## Selecting among single layers that contain sulfur by in-plane Young's modulus

We search 10 single layers that contain sulfur for an in-plane Young's modulus of 81 N/m, allowing 1 N/m. One candidate at a time is calculated with Stillinger-Weber in LAMMPS. From earlier calculations, the candidates have the following mean nearest-neighbour distances:

| candidate | mean nearest-neighbour distance (Å) |
|---|---|
| Mo2Te2SeS | 2.5476 |
| MoS2 | 2.3811 |
| WTeS | 2.5009 |
| W2MoTe3S3 | 2.5259 |
| Mo3Se5S | 2.4838 |
| Mo3Se2S4 | 2.4152 |
| Mo4Te4SeS3 | 2.5384 |
| WMo2Te3S3 | 2.5251 |
| W2MoS6 | 2.3842 |
| Mo3SeS5 | 2.3981 |

Earlier results for single layers that contain sulfur show that those with a larger mean nearest-neighbour distance mostly have a lower in-plane Young's modulus. This guides the choice of the next candidate.

We start with Mo3Se5S and obtain 101 N/m.

The value exceeds the target. A crystal with a larger mean nearest-neighbour distance is next, Mo2Te2SeS with 2.5476 Å, and it gives 82 N/m.

Its value matches the target of 81 N/m within the tolerance, so this is the crystal we were looking for.